**Selecting among crystals that contain aluminium by minimum direct gap**

Which of 13 crystals that contain aluminium has a minimum direct gap of 3.0 eV, within 0.2 eV? We answer this by calculating the minimum direct gap of one candidate after another with PBE in ABINIT. Structural relaxation had been carried out with PBEsol before the present calculations.

The mean atomic mass of each candidate is already known and is listed below.

```
candidate          mean atomic mass (u)
ScAlGaInO6 (R3)                   35.25
YAlB2N4 (R3m)                     24.19
AlIn3As3P (P3m1)                  78.40
Al2Si2O7 (C2/c)                   20.19
AlGa2InO6 (P-3m1)                 37.72
TaAlO4 (P-4m2)                    45.32
BaAl2SnO6 (I-42m)                 40.60
ScAlO3 (R3c)                      23.99
Al7GaN8 (Cm)                      23.17
GaAlP2 (R3m)                      39.66
YScAl2O6 (R3)                     28.38
AlGa2As3 (I-4m2)                  65.20
AlAgS2 (I-42d)                    49.74
```

The choice of candidates follows a trend from earlier results for crystals that contain aluminium: a higher mean atomic mass mostly comes with a smaller minimum direct gap.

We start with BaAl2SnO6, which gives 0.9 eV. Being below the target, the result calls for a lower mean atomic mass. The next candidate, Al2Si2O7 at 20.19 u, gives 5.2 eV. Linear estimation from the last two results points to a mean atomic mass of about 30.63 u. We take YScAl2O6, whose mean atomic mass of 28.38 u is the closest available, and obtain 4.8 eV. Being above the target, the result calls for a higher mean atomic mass. The next candidate, GaAlP2 at 39.66 u, gives 1.1 eV. Drawing a straight line through the last two points gives a mean atomic mass of about 33.87 u for the target. ScAlGaInO6, with 35.25 u, is the nearest of those left and gives 3.2 eV. The search is thus complete after five runs, with this crystal as the result.